Matching a target ionisation energy within films that contain selenium

The search looks among 13 films that contain selenium for one with an ionisation energy of 6.37 eV, to within 0.05 eV. Candidates are calculated one after the other with PBEsol in Quantum ESPRESSO 7.5. The table below lists the band gap of every candidate, taken from earlier calculations.

| candidate | crystal structure | film | band gap (eV) |
|---|---|---|---|
| Ge2SnTe2Se(11-20) | P3m1 | 6.3 Å | 0.335 |
| Pb2SeS(11-20) | R-3m | 4.2 Å | 1.635 |
| Hg3Te2Se(100) | I-4m2 | 9.0 Å | 0.464 |
| Cd5Se2S3(11-20) | R3m | 8.4 Å | 1.508 |
| Cd2HgSeS2(11-20) | P3m1 | 4.2 Å | 1.695 |
| Pb6SeS5(10-10) | P-3m1 | 10.9 Å | 0.737 |
| Cd5Te2SeS2(11-20) | R3m | 8.7 Å | 1.351 |
| PdSeS(010) | P2_12_12_1 | 5.8 Å | 0.737 |
| Zr2SeO3(100) | – | 10 Å, Se at the surface | 0.617 |
| PbSe(001) | rock salt | 18.3 Å | 0.671 |
| MgZnSeS(11-20) | P3m1 | 4.0 Å | 3.120 |
| Hg5Te4Se(010) | Cm | 4.6 Å | 1.244 |
| ZnHgSe2(10-10) | P6_3mc | 3.6 Å | 0.911 |

For films that contain selenium, earlier results suggest that the ionisation energy is mostly higher where the band gap is larger. The choice of candidates follows this trend. Starting with Pb6SeS5(10-10), the ionisation energy comes out at 4.83 eV. The result is below the target. The next candidate, MgZnSeS(11-20), has a larger band gap of 3.120 eV and gives 6.40 eV. Since the value is within the tolerance, this crystal is the answer, and no further crystals need to be checked.